# The minimum direct gap of crystals that contain tantalum compared with a target value

Using HSEsol in VASP, we calculate the minimum direct gap of 11 crystals that contain tantalum one by one until one reaches 4.2 eV, within 0.1 eV. Before these calculations, the structures had been relaxed with another method, LDA. The mean atomic mass of each candidate is already known and is listed in the table below.

```
candidate           mean atomic mass (u)
TaNbO5 (Pm)                        50.55
ScTaSi2O8 (I-4m2)                  34.17
Ta3VO10 (Pm)                       53.84
YTaSi2O8 (I-4m2)                   37.83
LuTaSi2O8 (I-4m2)                  45.01
Ba2TaBiO6 (Fm-3m)                  76.06
Ba2TaSbO6 (Fm-3m)                  67.34
Ba2TaAsO6 (Fm-3m)                  62.65
TaNO (P2_1/c)                      70.32
TaAlSi2O8 (I-4m2)                  32.67
Ba2ScTaO6 (P4/mmm)                 59.66
```

Earlier data on crystals that contain tantalum show a tendency that helps here. Those with a higher mean atomic mass mostly have a smaller minimum direct gap, and the next candidate is chosen accordingly.

The search starts with Ba2TaSbO6, which gives 2.6 eV. The result falls short, and the next choice is TaNbO5, whose mean atomic mass of 50.55 u is lower. It yields 4.2 eV. That is within the tolerance of the target, and this crystal is the one we wanted.